### Finding the share of La replaced by Y at which La3NbO7 (Cmcm) has the desired lattice parameter a

At what share of La replaced by Y does the lattice parameter a of La3NbO7 (Cmcm) reach 10.582 Å, within 0.010 Å? This is determined by calculations with SevenNet-0+D3(BJ) in SevenNet 0.13.0. Calculations are possible at 0, 33.3, 66.7, 83.3 and 100 % and at no other settings.

At 66.7 %, the first calculation yields 10.669 Å.

Since the result lies above the target and the direction is not yet known, a second run is made at 0 %, giving 11.171 Å.

A linear estimate through the two latest runs gives about 78 %. The run at the nearest setting, 83.3 %, yields 10.620 Å.

Moving in the same direction, the next run is made at 100 %, since the last step fell short. The result is 10.587 Å.

This value meets the tolerance, and no further runs are needed.

The following table gives every run described so far, in order of execution.

```
share replaced (%)	a (Å)
66.7	10.669
0	11.171
83.3	10.620
100	10.587
```